# Search over share of Zn replaced by Cd for a target lattice parameter a in MgZn3O4 (Pm)

The question for this part of the work was at what share of Zn replaced by Cd the lattice parameter a of MgZn3O4 (Pm) comes to 6.051 Å, within 0.020 Å. We answered it with PBEsol calculations in VASP. Only the settings 0, 16.7, 50, 83.3 and 100 % were available for runs, and no values between them have been computed.

The search opened with a run at 16.7 %, which gave 5.656 Å. Since the value was below the target and one run alone gave no indication of direction, we tried 0 % next and obtained 5.564 Å. The last two runs, joined by a straight line, point to about 88 %. At 83.3 %, the nearest setting we could use, the calculation gave 6.001 Å. Following a straight line through the previous two results, we expected to meet the target at about 93 %. The closest available setting, 100 %, gave 6.061 Å. The result matches the target of 6.051 Å within the tolerance, and with four runs made the search was finished.

For reference, every run mentioned above is collected in the following table in the order it was carried out.

```
share replaced (%)  a (Å)
16.7                5.656
0                   5.564
83.3                6.001
100                 6.061
```